## Finding a crystal with a given bulk modulus among crystals that contain arsenic

We look for a crystal among 11 crystals that contain arsenic whose bulk modulus is 58.7 GPa, to within 3.0 GPa. Candidates are calculated one by one with SevenNet-0 in SevenNet. The table below lists the formation energy of each candidate, taken from earlier calculations.

| candidate | structure | formation energy (eV/atom) |
|---|---|---|
| Al2In3AsP4 | Cm | −0.37 |
| MgZnSn2As4 | Ama2 | −0.25 |
| TaNbAsP | Pm | −0.74 |
| In5SbAs2P2 | R3m | −0.18 |
| Ga2In5As6P | R3m | −0.25 |
| Al4AsP3 | Pm-3m | −0.37 |
| AlGa2In2As5 | R3m | −0.31 |
| Mg2SiGeAs4 | I-4 | −0.31 |
| GaAs | wurtzite | −0.35 |
| Al3SbAsP | Cm | −0.42 |
| ZnGeAs2 | I-42d | −0.17 |

We rely on a trend seen in earlier results for crystals that contain arsenic. Those with a higher formation energy mostly have a lower bulk modulus.

Starting with In5SbAs2P2, we obtain 41.9 GPa. The value lies below the target. The next candidate, MgZnSn2As4, has a lower formation energy of −0.25 eV/atom and yields 44.7 GPa. Too low. Moving to a lower formation energy, the search takes AlGa2In2As5, at −0.31 eV/atom, which returns 51.0 GPa. Since the value falls short of the target, GaAs was taken next because of its lower formation energy of −0.35 eV/atom. The result is 58.2 GPa. This is the crystal we were looking for, and the search ends here.